I looked for the pressure at which the density of NaF (rock salt) reaches 3.16 g/cm³, within 0.02 g/cm³, by calculating it with PBEsol in Quantum ESPRESSO 7.5. Only 0, 2, 4 and 8 GPa can be used as settings.

Starting at 0 GPa, I obtain 2.78 g/cm³. I found the value to be too low. As pressure raises the density, the next setting to try was 2 GPa, and it gave 2.89 g/cm³. Drawing a straight line through the two most recent results puts the target at roughly 6.9 GPa. The nearest setting I can use is 8 GPa. It gives 3.15 g/cm³. The value is within the tolerance, so the search was complete after three runs.

Below, each run mentioned in the text appears in the order in which I performed it.

```
pressure (GPa)  density (g/cm³)
0                          2.78
2                          2.89
8                          3.15
```